# Finding the thickness of a film with (10-10) faces at which AlAuO2 (P6_3/mmc) reaches the wanted mean nearest-neighbour distance

The task was to find, by calculation with PBE in GPAW, the thickness of a film with (10-10) faces at which AlAuO2 (P6_3/mmc) has a mean nearest-neighbour distance of 1.9247 Å within 0.0020 Å. I should say that runs are possible at 5.1, 7.6, 10.2 and 12.7 Å and at nothing in between.

The first run was at 12.7 Å, with a result of 1.9711 Å. Next comes 7.6 Å, with a result of 1.9594 Å. The reason for this choice is that the first run, at an end of the available settings, gave a value that was too high, which leaves only one side open. The result moved towards the target but didn't reach it, so I went on to 5.1 Å, which gave 1.9245 Å. That meets the target within the tolerance, so there was no need to go further. In all, the search used three runs.